## A hunt through crystals of space group P-6m2 that contain silver for a given bulk modulus

Among 11 crystals of space group P-6m2 that contain silver, we seek one whose bulk modulus is 52 GPa, within 4 GPa. Calculations with PET-OMat-S in UPET check the candidates one at a time.

Past calculations have worked out the formation energy for each of these crystals. The table below collects them.

```
candidate,formation energy (eV/atom)
GaAg6Sn,-0.01
Mg2In3Ag3,-0.10
Ba2AgAuP2,-0.81
Ag4Pt3Ir,0.08
Co2CuAg,0.34
In3Ni6Cu2Ag,0.09
Co6NiAg,0.18
Al2NiAg,-0.26
Co6AgIr,0.16
CoCuAg2,0.29
TiGa2Ag,-0.20
```

Earlier results for crystals of space group P-6m2 that contain silver show a pattern. Those with a higher formation energy mostly have a higher bulk modulus. This guides the choice of the next candidate.

For Co6AgIr, the first candidate, the bulk modulus is 167 GPa.

Too high. Ba2AgAuP2 has a lower formation energy, namely −0.81 eV/atom, so it comes next. It gives 56 GPa.

That matches the target of 52 GPa. The search ends here, after two runs.